The question considered here is which of 12 crystals that contain gallium reaches a minimum optical phonon frequency of 229.4 cm⁻¹ to within 4.0 cm⁻¹. Calculations in UPET with PET-OMAD-S address it, candidate by candidate.

For each candidate, the volume per atom has been determined in previous calculations, as summarised in the table below.

| candidate | structure | volume per atom (Å³) |
|---|---|---|
| ScGaIn2N4 | R-3m | 11.433 |
| GaAlN2 | P4/mmm | 8.879 |
| GaIn3AsN3 | P3m1 | 16.954 |
| GaIn5P6 | P31m | 24.459 |
| Ga4SbAs2N | Pmm2 | 20.542 |
| AlGa3InAs5 | R3m | 23.855 |
| LiGa2Pd | Heusler | 14.054 |
| AlGaInP3 | Imm2 | 21.892 |
| SrGa2Ir3 | P6/mmm | 17.366 |
| ScTaGa2Si2 | C2 | 15.927 |
| Ga2PdSi2 | P-3m1 | 17.194 |
| SrGaSiH | P3m1 | 18.032 |

The choice of candidates draws on earlier results for crystals that contain gallium, which indicate that a larger volume per atom mostly goes together with a lower minimum optical phonon frequency.

1. The search begins with Ga2PdSi2, for which the calculation gives 75.2 cm⁻¹.
2. To raise the result, a candidate with a smaller volume per atom is selected, namely GaAlN2 (8.879 Å³). It yields 231.5 cm⁻¹.

As this value is within the tolerance of the target, the search is concluded, and this crystal is the one sought.